### Choice of strain along [11-20] under uniaxial stress to reach a specified uniaxial stress for Ga2Cd3O6 (R3m)

The question addressed here is which strain along [11-20] under uniaxial stress gives Ga2Cd3O6 (R3m) a uniaxial stress of -1.327 GPa, to within 0.100 GPa. Runs are carried out with PBE in SIESTA 5.4.2. Calculations can be run only at the following settings: -3, -1.5, +1.5 and +3 %.

A first calculation at +1.5 % returns 0.387 GPa. The value so far is too high. Since more stretching needs more tensile stress, the next setting lies on the side this indicates, and -1.5 % gives -0.577 GPa. The last two points, joined by a straight line, meet the target at around -3.8 %. Taking the nearest available setting, -3 %, the result is -1.364 GPa. This falls within tolerance, so the search is complete after three runs.